## Tuning of the minimum direct gap of Zr2HfTiO8 (C222) by biaxial strain in the (001) plane

Sought is the biaxial strain in the (001) plane at which Zr2HfTiO8 (C222) has a minimum direct gap of 2.94 eV, within 0.01 eV. Calculations with PBE in CP2K 2026.2 are used. Structures relaxed beforehand with PBEsol were used. Calculations can be carried out only at -3, -2, -1 and 0 %.

The calculation at 0 % yields 3.02 eV. With the end of the range already tried and found too high, the remaining settings all lay on one side. Of these, -1 % was chosen next. It gave 2.98 eV. Linear estimation from the last two runs gives about -2.0 %. The run is made at -2 %, the closest available, with the result 2.94 eV. Since the target is reached within the tolerance, the search is complete.